Which biaxial strain in the (0001) plane gives CdSn3Se2S2 (R-3m) an in-plane stress of 0.41 GPa? A result within 0.09 GPa counts as a hit. Runs are made with LDA in Quantum ESPRESSO. Only a fixed set of settings is available. These are -1, -0.5, +0.5 and +1 %.

We begin with −0.5 %. This gives −0.41 GPa. The result so far is too low. We know that more stretching needs more tensile stress. So the next run uses +0.5 %. It gives 0.44 GPa. The value lies within the tolerance. We stop after two runs. To hit exactly 0.41 GPa, the setting would be about +0.465 %. This follows from interpolation between the runs.